Picking a crystal by its density from crystals of space group Fd-3m

Among 9 crystals of space group Fd-3m, we want one whose density comes to 5.971 g/cm³, within 0.200 g/cm³. The calculations use MACE-MPA-0+D3(BJ) in MACE, one candidate at a time. Here is the mean atomic mass of each candidate, which is already known:

| candidate | mean atomic mass (u) |
|---|---|
| La2Si2O7 | 40.54 |
| CO2 | 14.67 |
| SnO2 | 50.24 |
| SiO2 | 20.03 |
| Bi2O3 | 93.19 |
| GeO2 | 34.88 |
| SnS2 | 60.94 |
| In2Ge2O7 | 44.26 |
| NaTaO3 | 50.39 |

Here is a helpful pattern from earlier results: among crystals of space group Fd-3m, the mean atomic mass and the density mostly rise together. So we let the mean atomic mass guide our choice.

1. Our first candidate, In2Ge2O7, gives 6.845 g/cm³.
2. Too high. So we look for a lower mean atomic mass and choose GeO2, at 34.88 u. Its result is 2.728 g/cm³.
3. If we draw a straight line through the last two results, the target falls at a mean atomic mass of about 42.27 u. The closest remaining candidate is La2Si2O7 (40.54 u), which gives 5.976 g/cm³.

So this is the crystal we were looking for, and the search stops here after three runs.